The longitudinal speed of sound of crystals of three elements: a search for a given value

Among 14 crystals of three elements, a crystal with a longitudinal speed of sound of 7.70 km/s within 0.20 km/s is sought. The candidates are calculated one after another with r2SCAN in VASP.

Earlier calculations provide the mean nearest-neighbour distance for each candidate, as summarized below.

| candidate | structure | mean nearest-neighbour distance (Å) |
|---|---|---|
| GaAgTe2 | I-42d | 2.6786 |
| Pb4Te3S | Pm-3m | 3.2037 |
| MgVO3 | Cmcm | 1.8266 |
| CaMgSe2 | P4/mmm | 2.8662 |
| CdSnAs2 | R-3m | 2.8278 |
| LaSbO3 | R3m | 2.0444 |
| Pb2SeS | P-3m1 | 3.0315 |
| BaAgBi | P6_3/mmc | 3.1518 |
| Cd6TeS5 | P31m | 2.5693 |
| ZrTaC2 | R-3m | 2.2692 |
| Cs2PtI6 | Fm-3m | 3.0103 |
| Ta2VN3 | R32 | 2.1688 |
| AlIn2As3 | I-4m2 | 2.5562 |
| Al2GaSb3 | I-4m2 | 2.6695 |

Among crystals of three elements, a larger mean nearest-neighbour distance has been found in earlier results to go mostly with a lower longitudinal speed of sound, and the selection was guided accordingly.

The first candidate is CaMgSe2, for which a longitudinal speed of sound of 5.30 km/s is obtained. The result lies below the target. Accordingly, ZrTaC2, whose mean nearest-neighbour distance of 2.2692 Å is smaller, is calculated next and gives 7.40 km/s. The last two results, joined by a straight line, indicate a mean nearest-neighbour distance of approximately 2.1839 Å. The candidate closest to this, Ta2VN3 (2.1688 Å), gives 7.43 km/s. The value is too low, and LaSbO3, having a smaller mean nearest-neighbour distance of 2.0444 Å, is therefore examined. It gives 3.80 km/s. Against the expected trend, LaSbO3 gives a value further from the target. Evidently the mean nearest-neighbour distance is not the sole factor, and further candidates are examined. To raise the result, a crystal with a smaller mean nearest-neighbour distance is selected: MgVO3 (1.8266 Å). Its calculation yields 7.61 km/s. This crystal meets the target within the tolerance and is thus the one being looked for.